## Finding the biaxial strain in the (0001) plane that gives SiC (wurtzite) a chosen Young's modulus

Goal: find the biaxial strain in the (0001) plane at which the Young's modulus of SiC (wurtzite) equals 433.8 GPa to within 3.0 GPa. Method: PBEsol calculations in Quantum ESPRESSO 7.5. The available settings are -1.5, 0, +1.5 and +3 %. Values between them cannot be run.

At +1.5 %, the first run gives 414.8 GPa. The result is too low, and one point does not give a direction. A second run at 0 % gives 434.9 GPa. With 434.9 GPa at 0 %, the target of 433.8 GPa is met.